# Matching a target maximum zone-centre phonon frequency without LO shift among crystals that contain potassium

The aim is to find, among 11 crystals that contain potassium, one with a maximum zone-centre phonon frequency without LO shift of 359.90 cm⁻¹, give or take 30.00 cm⁻¹. Candidates are calculated one by one with PBEsol in VASP 6.6.1.

Here is the mean nearest-neighbour distance for each candidate, taken from earlier calculations.

```
candidate         structure  mean nearest-neighbour distance (Å)
K3Cu3P2                R-3m                                2.652
K2NbBiO6              Fm-3m                                2.169
KSe                   P-62m                                2.859
KAgCl2                   Cm                                2.642
KTlO                   C2/m                                2.448
KLaZr2O6               Amm2                                2.180
KNaTe                  Pnma                                3.246
K3BaSe2Cl            P4/mmm                                3.175
KLi2Sb              Heusler                                3.087
KNaH2O2                  Pm                                1.461
KBaF3      cubic perovskite                                2.507
```

Earlier results for crystals that contain potassium show that those with a larger mean nearest-neighbour distance mostly have a lower maximum zone-centre phonon frequency without LO shift, which helps guide the choice. Candidate one is KNaH2O2, and it gives 3693.23 cm⁻¹. Above target. Next is K3BaSe2Cl, chosen for its larger mean nearest-neighbour distance (3.175 Å), and it gives 159.44 cm⁻¹. Joining the last two results with a straight line suggests a mean nearest-neighbour distance near 3.078 Å. Among those left, KLi2Sb is nearest with 3.087 Å. It comes out at 248.97 cm⁻¹. That is too low, so a crystal with a smaller mean nearest-neighbour distance is next: K3Cu3P2, whose mean nearest-neighbour distance is 2.652 Å. It gives 375.41 cm⁻¹. That is a match, which ends the search after four runs.